Selecting a crystal from crystals of space group Cmmm by its maximum zone-centre phonon frequency without LO shift

Which of 12 crystals of space group Cmmm has a maximum zone-centre phonon frequency without LO shift of 202.3 cm⁻¹, within 20.0 cm⁻¹? To answer this, the maximum zone-centre phonon frequency without LO shift was calculated one candidate at a time using MACE-MPA-0 in MACE.

The following table summarises the mean nearest-neighbour distance of each candidate as known from earlier calculations.

| candidate | mean nearest-neighbour distance (Å) |
|---|---|
| LiNb2O5 | 2.08 |
| BaSr2Ti3O9 | 2.14 |
| Bi4TeSeO4 | 2.55 |
| Ca3ZnO4 | 2.32 |
| Ta5NbC6 | 2.23 |
| HfNb3Se8 | 2.56 |
| HfTa3O8 | 2.17 |
| Ga3Ru5 | 2.62 |
| Mg3FeF8 | 2.02 |
| HfRu2Pb3O9 | 2.16 |
| CeNi4Ge | 2.50 |
| PtRuO4 | 1.99 |

Previous results for crystals of space group Cmmm reveal a tendency for a larger mean nearest-neighbour distance to accompany a lower maximum zone-centre phonon frequency without LO shift, and the candidates were chosen with this in mind. The first calculation was done for Bi4TeSeO4, and the result is 454.5 cm⁻¹. This is too high, so the next candidate should have a larger mean nearest-neighbour distance: Ga3Ru5, with a mean nearest-neighbour distance of 2.62 Å, which gives 213.9 cm⁻¹. This meets the target of 202.3 cm⁻¹ within the tolerance, so the search ends with this crystal after two runs.